It is to be determined at which strain along [0001] under uniaxial stress a minimum direct gap of 1.28 eV ± 0.01 eV is obtained for GaInS3 (R-3). r2SCAN+D3(BJ) calculations are run in the unnamed plane-wave code for this. The runs are restricted to -1.5, -0.75, 0, +0.75 and +1.5 %.

At 0 %, a value of 1.33 eV is found in the first run.

The result is too high, and the direction cannot be told from a single run. At +0.75 %, 1.28 eV is then found. This result is accepted, as it falls within the tolerance of the target. The search required two runs.